This part of the work searches over share of In replaced by Al for GaIn4Sb3As2 (Cm) until its density matches 4.321 g/cm³ to within 0.060 g/cm³, using r2SCAN calculations in VASP. We can carry out the calculations at 0, 37.5, 50, 87.5 and 100 %, and at no other settings.

Starting from 87.5 %, we get 4.498 g/cm³. That is too high, and one run doesn't tell us which way to go, so we tried 100 % next. It gives 4.316 g/cm³.

With that inside the tolerance, we can stop. The search used two runs altogether. If we interpolate between the runs, a value of exactly 4.321 g/cm³ corresponds to about 99.7 %.